**Search over share of Se replaced by S for a target lattice parameter c in In2CdSe4 (I-4)**

The task was to find the share of Se replaced by S at which the lattice parameter c of In2CdSe4 (I-4) reached 11.28 Å, within 0.02 Å. This was determined with r2SCAN calculations in VASP. The available runs covered 0, 25, 50, 75 and 100 %, and nothing in between or beyond.

The first run, at 50 %, gave 11.38 Å. Too high. A further run at 75 % was made to establish the direction and returned 11.29 Å. This was within the tolerance, and the search ended after two runs.